This search targets a volume per atom of 20.60 Å³, within 0.02 Å³, for Ti5Te4 (I4/m). The variable is the pressure, and PET-OMAD-S calculations in UPET 0.3.1 supply each value. We restrict the runs to 0, 0.5, 1 and 1.5 GPa, and no intermediate settings are computed.

The search starts at 0 GPa, where the result is 20.74 Å³.

The search now has a value that is too high. Because pressure lowers the volume per atom, it turns to 1 GPa, and this run produces 20.47 Å³.

The linear estimate from the last two runs points to about 0.52 GPa. We run the nearest available setting, 0.5 GPa, and obtain 20.60 Å³.

This is within the tolerance of the target value, so the search ends.

The runs discussed above appear in order in the following table.

| pressure (GPa) | volume per atom (Å³) |
|---|---|
| 0 | 20.74 |
| 1 | 20.47 |
| 0.5 | 20.60 |